The aim is to find, among 13 crystals of space group P6/mmm, a crystal whose maximum zone-centre phonon frequency without LO shift is 452.71 cm⁻¹ within 10.00 cm⁻¹. Each candidate is calculated in turn with PET-OMat-S in UPET.

Previous calculations give the volume per atom of all candidates. They are shown in the following table.

```
candidate  volume per atom (Å³)
Al2Mo                      15.2
CaZrCo10                   13.4
Hf4Sn3                     22.3
LaPd2Ge3                   19.4
HfPt6Si6                   15.7
ThZn2                      21.7
In2Ni3Au                   17.2
YIn3Si2                    24.2
KCo2Hg9                    25.1
CaHfPd10                   17.7
YRu3Pb2                    20.7
LiPt3B                     14.6
Nb                         18.7
```

Among crystals of space group P6/mmm, a larger volume per atom mostly goes with a lower maximum zone-centre phonon frequency without LO shift. This is known from earlier results. We use it to choose the next candidate. Starting with YIn3Si2, the result is 241.96 cm⁻¹. Too low a result calls for a smaller volume per atom. The candidate Nb, at 18.7 Å³, gives 187.51 cm⁻¹. Contrary to the expected trend, Nb lies further from the target. The volume per atom alone does not decide the outcome. Since the value is too low, LiPt3B is taken next for its smaller volume per atom of 14.6 Å³. The result is 636.12 cm⁻¹. From a straight line through the last two results, the target lies at a volume per atom of about 16.3 Å³. The next candidate is HfPt6Si6, with 15.7 Å³. Its result is 457.57 cm⁻¹. The result agrees with the target of 452.71 cm⁻¹ within the tolerance. This crystal is the one looked for.